The pressure at which KLiTa2O6 (R32) reaches a desired lattice parameter a

This search asks which pressure gives KLiTa2O6 (R32) a lattice parameter a of 5.535 Å, to within 0.005 Å. Each step is a PBE calculation in CP2K. Each candidate setting must come from this list: 0, 1.5, 3 and 4.5 GPa.

At 0 GPa, the calculation returns 5.547 Å.

So far the result is too high, and physics points the way: pressure usually shortens the lattice parameters. The search therefore tries 1.5 GPa and obtains 5.520 Å. The search ends without a match. Settings 0 GPa and 1.5 GPa sit next to each other and their results enclose the target of 5.535 Å, but each falls outside the tolerance. The best available is 0 GPa, giving 5.547 Å. Interpolating linearly between the two puts the target at roughly 0.7 GPa.